**Finding the biaxial strain in the (010) plane that gives ZrO2 (Pca2_1) the strain normal to the plane I want**

To find the biaxial strain in the (010) plane at which ZrO2 (Pca2_1) has a strain normal to the plane of -1.587 % (within 0.200 %), I ran a series of rigid-ion Morse calculations with LAMMPS. Only -3, -1.5, +1.5 and +3 % are available as settings for the runs.

Starting at +1.5 %, the calculation yields -1.034 %. Because a crystal that is stretched in a plane usually gets thinner across it, a result that is too high points toward +3 %. Running that setting gives -1.895 %. Since +1.5 % and +3 % are neighbours and their results fall on either side of -1.587 %, there is no setting left between them to try. Neither is within the tolerance, so the best we can report is +3 % with -1.895 %, along with a linear estimate of about +2.5 % for where the target would be reached.